**Tuning the density of Zn4TeS3 (Cm) by pressure**

We looked for the pressure at which Zn4TeS3 (Cm) has a density of 4.94 g/cm³, to within 0.02 g/cm³, using Stillinger-Weber in LAMMPS. Runs were only possible at 0, 2, 4, 6 and 8 GPa.

We started at 6 GPa, which gave 4.84 g/cm³.
Because pressure raises the density and the last result was too low, the next setting followed directly: 8 GPa. Its run gave 4.94 g/cm³.
This was close enough to 4.94 g/cm³, which ended the search after two runs.